For NaYSe2 (R-3m), the biaxial strain in the (0001) plane is changed until the minimum direct gap is 3.05 eV, within 0.01 eV. All runs are done with r2SCAN in GPAW. Relaxation of the structures was done earlier, with PBEsol. Only the values -2.4, -1.6, -0.8 and 0 % can be sampled in the calculations.

We start at 0 %. The result is 3.20 eV.

Run one used the outermost setting, and the value came out too high. The remaining settings are all on one side. The search moved to −1.6 %. This run gave 3.04 eV.

This value is close enough to the target. The search is complete after two runs.